Calculations with r2SCAN in the unnamed code were used to find the share of Nb replaced by Zr that brought the volume per atom of SrNbO3 (cubic perovskite) to 13.5 Å³, within 0.1 Å³. Runs were possible only at 0, 33.3, 66.7 and 100 %.

Started at 0 %. Result: 13.2 Å³. The first run had used a setting at one end of the range, and its result was too low. Only settings on one side were left, so 66.7 % came next. It gave 13.9 Å³.

A straight line through the last two runs reached the target at about 29 %. The nearest available setting was 33.3 %, which gave 13.5 Å³. The result lay within the tolerance, so the search stopped there.